It is to be found which of 12 crystals that contain nickel reaches a density of 6.242 g/cm³ to within 0.100 g/cm³. For this, PBE calculations in SIESTA are run on one candidate at a time.

Known values of the mean atomic mass are available for every candidate, as listed here.

<table>
<tr><th>candidate</th><th>structure</th><th>mean atomic mass (u)</th></tr>
<tr><td>NiRu3Si4</td><td>R3</td><td>59.28</td></tr>
<tr><td>NiPd2Mo2Si4</td><td>P3m1</td><td>63.97</td></tr>
<tr><td>AlInNiCu</td><td>I4/mmm</td><td>66.01</td></tr>
<tr><td>GaNi2Bi</td><td>Pmn2_1</td><td>99.02</td></tr>
<tr><td>ZrAlNi</td><td>P-62m</td><td>58.97</td></tr>
<tr><td>InNi6SnBiSb</td><td>Pmm2</td><td>91.64</td></tr>
<tr><td>VNiSiGe</td><td>Pm</td><td>52.59</td></tr>
<tr><td>Ni3RuSi2Ge2</td><td>Pm</td><td>59.82</td></tr>
<tr><td>CoNi4Pt3Si8</td><td>Pm</td><td>68.98</td></tr>
<tr><td>Ni3CuSn2Bi</td><td>Cm</td><td>98.00</td></tr>
<tr><td>NiCu7</td><td>Cmmm</td><td>62.94</td></tr>
<tr><td>Al2CoNi</td><td>P4/mmm</td><td>42.90</td></tr>
</table>

Earlier results for crystals that contain nickel show that those with a higher mean atomic mass mostly have a higher density. This trend is used to guide the choice of candidates.

1. A first calculation was made for InNi6SnBiSb, giving 9.361 g/cm³.
2. The last result lies above the target, which points to a crystal with a lower mean atomic mass. VNiSiGe, at 52.59 u, produces 6.215 g/cm³.

Since this crystal meets the target, it is taken as the result of the search, which required two runs.